The task was to find the biaxial strain in the (001) plane that brought the band gap of BaSrTi2O6 (P4mm) to 2.21 eV, within 0.01 eV. Calculations were done with r2SCAN in VASP. The available runs covered -0.8, 0, +0.8 and +1.6 % and no other settings.

A first run at +1.6 % gave 2.11 eV. With the first run at one end of the range and its value too low, the remaining settings all lay on one side. We ran +0.8 % next and obtained 2.17 eV. A linear estimate from the last two runs put the target near +0.27 %, so we ran at 0 %, the closest setting available. It gave 2.20 eV. That result lay close enough to the target of 2.21 eV, so no further runs were made.